We want to find, among 11 crystals of four elements, one with a mean nearest-neighbour distance of 1.46 Å, give or take 0.02 Å. I calculate the mean nearest-neighbour distance with MACE-MPA-0 in MACE 0.3.16 for one candidate after the other. The table below gives the known mean atomic mass of each candidate.

```
candidate           mean atomic mass (u)
ZrHfCrN3 (P3m1)                     60.6
NbFeCo3Cu3 (P-4m2)                  64.5
Ta2NbVO10 (Amm2)                    47.6
Zn3SiGe2P6 (C2)                     46.3
Zr2HfMoC4 (Cm)                      63.1
YAuH2O4 (Pm)                        44.0
AlGa2In3P6 (Cm)                     58.1
CsKMnH6 (F-43m)                     25.9
MgCdSn2O6 (R3)                      47.0
AlGa2AsP2 (I-4m2)                   50.5
Sr3TaNb2O9 (P-3m1)                  51.6
```

Earlier results for crystals of four elements show that those with a higher mean atomic mass mostly have a larger mean nearest-neighbour distance, so I used that to guide the choice.

Starting with Zr2HfMoC4, the result was 2.21 Å. Since the result is above the target, I moved to a lower mean atomic mass and took YAuH2O4 (44.0 u), which gave 1.45 Å. That matches the target of 1.46 Å within the tolerance, so this is the crystal I was looking for. It took two runs to find it.